# Finding the share of Ni replaced by Pt that gives YNiSb (half-Heusler) a chosen density

This section finds the share of Ni replaced by Pt at which the density of YNiSb (half-Heusler) comes to 7.177 g/cm³, within 0.100 g/cm³, using calculations with r2SCAN+rVV10 in the unnamed code. Calculations are available only at 0, 25, 50, 75 and 100 %.

At 100 %, the first calculation gives 9.547 g/cm³.

The search began at the end of the range of settings, where the result came out too high. This leaves settings on one side only. With 75 % the calculation gives 8.979 g/cm³.

The last step went the right way but not far enough, so the next run is at 50 %, further on. It gives 8.388 g/cm³.

The direction was right, but the step was too short. A run at 25 %, further along, gives 7.772 g/cm³.

The last two runs, joined by a straight line, point to about 1 %. The nearest setting on offer is 0 %. It gives 7.134 g/cm³.

This meets the target of 7.177 g/cm³ within the tolerance, which ends the search.